## Tuning the lattice parameter b of SiSn6C5 (Cm) by means of the pressure

At what pressure does the lattice parameter b of SiSn6C5 (Cm) reach 3.1065 Å, to within 0.0060 Å? This is answered with a series of PBEsol calculations in the unnamed plane-wave code. The permitted settings are fixed at 0, 2, 4 and 6 GPa, and no other values can be requested.

Starting at 6 GPa gives a value of 3.0809 Å.

At this point the result is too low. It is known that pressure usually shortens the lattice parameters, so the search moves to 4 GPa, obtaining 3.1056 Å.

With this value inside the tolerance, the workflow finishes.